The question is which of 13 crystals of space group P4/nmm has an elastic constant C33 of 207 GPa, within 10 GPa. Candidates were calculated one after another with PET-OMat-S using UPET 0.3.1. The mean nearest-neighbour distance of each candidate, as known from earlier calculations, is listed in the following table.

```
candidate,mean nearest-neighbour distance (Å)
NaTiAs,2.77
NiPtAs,2.44
InFe2Co4Ge,2.50
Cu3Mo2,2.58
MnCrP,2.31
CoWAs,2.37
LiMgP,2.54
NaAgSe,2.88
VSiGe,2.60
HfMnP,2.48
Ag2AuPdSn2,2.80
LaHS,2.64
YClO,2.53
```

Among crystals of space group P4/nmm, a larger mean nearest-neighbour distance has been found in earlier results to go mostly with a lower elastic constant C33, and the choice of candidates was guided accordingly.

The calculation for LiMgP, taken first, gave 110 GPa. As the value fell short of the target, CoWAs, whose mean nearest-neighbour distance is smaller at 2.37 Å, was calculated next and gave 354 GPa. A straight line through the last two results indicates a mean nearest-neighbour distance near 2.47 Å. Among those left, HfMnP (2.48 Å) is nearest and gave 355 GPa. The calculation for HfMnP contradicted the rule of thumb by moving away from the target. Other factors besides the mean nearest-neighbour distance are therefore involved, and the search was continued. As the value exceeded the target, YClO, whose mean nearest-neighbour distance is larger at 2.53 Å, was calculated next and gave 66 GPa. The two most recent results, joined by a straight line, point to a mean nearest-neighbour distance of roughly 2.51 Å. InFe2Co4Ge, with 2.50 Å, is the nearest remaining candidate, and its calculation gave 207 GPa. Since the result corresponds to the target of 207 GPa, this crystal was taken as the one sought.